For ZrO2 (P4_2/nmc), the strain along [110] under uniaxial stress is sought at which the volume per atom equals 11.628 Å³ to within 0.005 Å³. The calculations use PBE in SIESTA. Only the settings -0.5, 0, +0.5 and +1 % are available for runs.

The first run, at 0 %, gives 11.597 Å³. It is known that stretching a crystal usually gives it more volume. With the current value too low, this points to +0.5 % as the next setting, which gives 11.630 Å³. The target is 11.628 Å³, and this result falls within the tolerance. The search ends after two runs. By interpolation between the runs, the exact value of 11.628 Å³ corresponds to about +0.470 %.